**How the strain along [001] under uniaxial stress changes the static permittivity of ZrNF (half-Heusler)**

In this example we search for a value of the strain along [001] under uniaxial stress. At that value, the static permittivity of ZrNF (half-Heusler) should be 35.19, give or take 0.10. We use PBEsol in Quantum ESPRESSO for every run. Keep in mind that only a few settings are available. They are -1, -0.5, 0, +0.5 and +1 %.

At +0.5 %, the first calculation yields 36.29. This value is too high. One run does not tell us which way to go. So we make a second run at -0.5 %, which gives 35.17. That is what we wanted. The target of 35.19 is reached within the tolerance, and the search ends after two runs. The runs also allow an interpolation. It puts the setting for exactly 35.19 at about -0.482 %.